Finding the thickness of a film with (11-20) faces that gives MgZnSe2 (R3m) a set minimum direct gap

Task: find the thickness of a film with (11-20) faces at which the minimum direct gap of MgZnSe2 (R3m) reaches 2.135 eV within 0.009 eV, using PBEsol calculations in VASP. Runs can be made at 6.1, 8.2, 10.2 and 12.2 Å only.

The run at 6.1 Å comes out at 2.269 eV.

With the extreme setting the value is too high, which leaves settings on one side only. 8.2 Å comes next and gives 2.263 eV.

The trend is right but too small, so 12.2 Å follows and gives 2.080 eV.

Since the target falls between 8.2 Å and 12.2 Å, the run at 10.2 Å follows and gives 2.133 eV.

This is within the tolerance of the target, so the search ends.